Using Quantum ESPRESSO and PBE, the minimum optical phonon frequency is calculated for candidates from a set of 10 crystals of space group P3m1, one at a time, until a value within 5 cm⁻¹ of 93 cm⁻¹ is found. The candidates and their volume per atom, as obtained in earlier calculations:

\begin{tabular}{lr}
\hline
candidate & volume per atom (Å³) \\
\hline
AlWN2 & 11.3 \\
Zn2Cd2SeS3 & 23.9 \\
YAlInN3 & 12.1 \\
Mg2PCl & 22.1 \\
ScAlN2 & 12.5 \\
Mg2PI & 25.7 \\
ScInPN & 19.8 \\
Mg2PBr & 23.4 \\
LiCuCl2 & 20.4 \\
AlGa2AsP2 & 21.8 \\
\hline
\end{tabular}

Among crystals of space group P3m1, a larger volume per atom has mostly gone with a lower minimum optical phonon frequency in earlier results. The next candidate is chosen on this basis. The search begins with Mg2PBr, which gives 67 cm⁻¹. Since the value falls short of the target, the search moves to a smaller volume per atom. LiCuCl2, at 20.4 Å³, gives 50 cm⁻¹. The outcome for LiCuCl2 does not follow the rule of thumb, so volume per atom cannot be the only relevant quantity. The search continues with the remaining candidates. To raise the result, ScInPN is chosen, whose volume per atom is smaller (19.8 Å³). Its value is 92 cm⁻¹. This crystal meets the criterion, which concludes the search.